# The elastic constant C13 of crystals of space group R3m: a screening study

The task is to find, among 8 crystals of space group R3m, a crystal with an elastic constant C13 of 107 GPa, within 3 GPa. Candidates are calculated one at a time with PET-OMAD-S in UPET. Previously calculated values of formation energy are as follows.

| candidate | formation energy (eV/atom) |
|---|---|
| TaNbSiC | -0.51 |
| Al3In2As2P3 | -0.36 |
| ScTiCN | -1.39 |
| NaAsSe2 | -0.50 |
| ScCdPS | -0.83 |
| Ga4InAs2P3 | -0.31 |
| TiCdP2 | -0.23 |
| Mg4CdS5 | -1.26 |

Earlier results for crystals of space group R3m show that a higher formation energy mostly comes with a lower elastic constant C13. This trend guides the choice of candidates.

The first candidate is Mg4CdS5, with a calculated elastic constant C13 of 41 GPa. This is below the target, so the next candidate has a lower formation energy: ScTiCN, with a formation energy of -1.39 eV/atom. It gives 108 GPa. The target of 107 GPa is met by ScTiCN, at 108 GPa. The search took two runs.